**Screening of crystals of the Cu3Au type for a target value of product of resistivity and mean free path**

Among 9 crystals of the Cu3Au type, a crystal with a product of resistivity and mean free path of 11.8 ×10⁻¹⁶ Ω m² ± 0.3 ×10⁻¹⁶ Ω m² is sought. Candidates are calculated one after another using VASP at the PBE level. The following values of volume per atom were taken from earlier calculations on the candidates.

```
candidate  volume per atom (Å³)
La3Sn                      32.1
IrRu3                      14.0
Ca3Ag                      32.4
CaAg3                      21.3
Pt3Ir                      15.3
Zn3Au                      15.5
LuPd3                      17.1
CaLa3                      37.9
CuPd3                      14.5
```

In earlier results for crystals of the Cu3Au type, the volume per atom and the product of resistivity and mean free path mostly rise together: a larger volume per atom goes with a larger product of resistivity and mean free path. This trend is used in selecting the next candidate.

A first calculation for CaAg3 gave a product of resistivity and mean free path of 9.5 ×10⁻¹⁶ Ω m². Being below the target, the result points to a larger volume per atom. For La3Sn (volume per atom 32.1 Å³), the calculation gave 11.7 ×10⁻¹⁶ Ω m². The value falls within the tolerance, so the search was stopped at this crystal.